Goal: a band gap of 1.93 eV for RbLuSe2 (R-3m), within 0.01 eV, by adjusting the shear strain between [11-20] and [1-100]. All runs use PW91 in GPAW. In this workflow I am limited to the settings 0, +2.25, +4.5 and +6.75 %.

I start at 0 %, which gives 1.99 eV. Because the first run, at the end of the range, gave a value that was too high, I could only move in one direction. I chose +2.25 % and obtained 1.93 eV. With that, the target is met and no further runs are needed.